Finding the share of Cu replaced by Zn that gives AlCu (C2/m) the lattice parameter c we want

We want the share of Cu replaced by Zn at which the lattice parameter c of AlCu (C2/m) reaches 6.89 Å, within 0.01 Å, and we find it with r2SCAN calculations in VASP. We can only run calculations at 0, 6.67, 10 and 20 %, so those are the settings we have to work with.

Running first at 20 %, we get 6.99 Å.

Starting at an end of the range, we get a value that is too high. That leaves one direction to search in. 6.67 % comes next and gives 6.89 Å. That falls inside the tolerance around the target, and we are done after two runs.